I look for the biaxial strain in the (001) plane that gives CaSiO3 (cubic perovskite) a density of 4.22 g/cm³, within 0.01 g/cm³. Method: r2SCAN, run in VASP 6.6.1. I can only run the calculation at -2.25, -1.5, -0.75 and 0 %.

First run, at -0.75 %: 4.26 g/cm³.

Current result: too high. Because stretching a crystal usually lowers its density, the next setting is 0 %. It gives 4.22 g/cm³.

This is close enough to 4.22 g/cm³. The search ends after two runs.